In this exercise, the band gap of 13 crystals that contain oxygen is calculated one candidate at a time, using GLLB-SC in GPAW, until one comes within 0.10 eV of 7.40 eV. The geometries come from an earlier relaxation with PBE.

The table below lists the mean atomic mass of each candidate, which is already known.

| candidate | mean atomic mass (u) |
|---|---|
| Al3GaO6 (R-3) | 24.7 |
| TiSn3O8 (Immm) | 44.3 |
| ZrHf2TiO8 (I-42m) | 52.0 |
| LiTaO3 (P4/mbm) | 47.2 |
| Ba2SrZr2SnO9 (P3m1) | 53.8 |
| ZrTiPb2O6 (Imm2) | 64.9 |
| SiGe3O8 (C2) | 31.2 |
| AlTlO2 (Fd-3m) | 65.8 |
| SiO2 (P6_322) | 20.0 |
| ZrTiO4 (P2_1/m) | 33.8 |
| Ti2SnO6 (C222) | 34.5 |
| Sc2AlGaO6 (Cm) | 28.3 |
| Ba2HfO4 (I4/mmm) | 73.9 |

In earlier results for crystals that contain oxygen, crystals with a higher mean atomic mass have usually had a smaller band gap. The search makes use of this trend. First, ZrTiO4 is calculated, giving a band gap of 4.93 eV. The value lies below the target, and the next choice is therefore SiO2, with a lower mean atomic mass of 20.0 u. Its result is 9.85 eV. From a straight line through the two most recent results, we need a mean atomic mass of about 26.9 u. Sc2AlGaO6, with 28.3 u, is the closest of the remaining candidates and gives 6.50 eV. A linear estimate from the last two results suggests a mean atomic mass of about 26.1 u. Among those left, Al3GaO6 is nearest, with 24.7 u. Its result is 7.43 eV. That is within the tolerance, so the search ends here after four runs.